Finding a crystal with a set defect formation energy among tantalum vacancies

Here the question was which of 10 tantalum vacancies reaches a defect formation energy of 3.17 eV, to within 0.10 eV. The candidates were done one after another with SevenNet-0 in SevenNet 0.13.0.

Earlier calculations give the outward shift of the neighbours for every candidate, listed here:

| candidate | crystal structure | defect | mean outward shift of neighbours (Å) |
|---|---|---|---|
| Ta4Co3 | P6/mmm | Ta vacancy (15-fold site), cell of 27 atoms | 0.005 |
| TaMo | Cmmm | Ta vacancy, cell of 31 atoms | −0.096 |
| TiTa3Al2C2 | P3m1 | Ta vacancy (site 2 of 3), cell of 31 atoms | 0.021 |
| Ta2AsP | Imm2 | Ta vacancy (next to 4 As and 2 P), cell of 35 atoms | −0.063 |
| Ta2WMoC4 | Amm2 | Ta vacancy (site 1 of 2), cell of 23 atoms | 0.084 |
| TaAlO4 | Pbcn | Ta vacancy, cell of 47 atoms | 0.209 |
| Ta3V | P2/m | Ta vacancy (14-fold site), −0.8% biaxial strain in the (001) plane, cell of 31 atoms | −0.053 |
| ZrTaC2 | R-3m | Ta vacancy, cell of 27 atoms | 0.113 |
| Ta3Nb | Fm-3m | Ta vacancy (next to 8 Ta), cell of 31 atoms | −0.087 |
| TaNb3C4 | Pm-3m | Ta vacancy, cell of 31 atoms | 0.046 |

For tantalum vacancies, earlier results suggest a trend: the outward shift of the neighbours and the defect formation energy tend to rise together, so those with a larger outward shift of the neighbours mostly have a higher defect formation energy. This guides which one to pick.

I started with the Ta vacancy in Ta2WMoC4, which gives 3.92 eV. Too high, so the next choice is a crystal whose outward shift of the neighbours is smaller. That is the Ta vacancy in TaNb3C4, at 0.046 Å, and it comes out at 3.71 eV. From a linear estimate based on the last two results, an outward shift of the neighbours of about −0.052 Å is needed. Among the remaining crystals the Ta vacancy in Ta3V, at −0.053 Å, is nearest to that. It gives 2.10 eV. Drawing a straight line through the last two points, the target should lie near an outward shift of the neighbours of 0.013 Å. The closest remaining candidate is the Ta vacancy in Ta4Co3 at 0.005 Å, which gives 3.19 eV. This is close enough to the target of 3.17 eV, so the search ends here, after four runs.